To find the strain along [010] under uniaxial stress at which Si2GeN4 (Pm) attains a transverse strain of -0.29 %, within 0.06 %, we performed a series of PBEsol calculations with VASP. Since runs are possible only at -3, -1.5, +1.5 and +3 %, the answer is restricted to these values.

We began at -3 %, where the calculation yields 0.58 %.

It is known that a crystal that is stretched in one direction usually shrinks across it. As the current result was too high, this pointed to -1.5 % as the next setting, and the run there gave 0.29 %.

A straight line through the last two results reaches the target at about +1.5 %. The nearest available setting is +1.5 %, which gives -0.29 %.

This value lies within the tolerance, so the search was complete after three runs.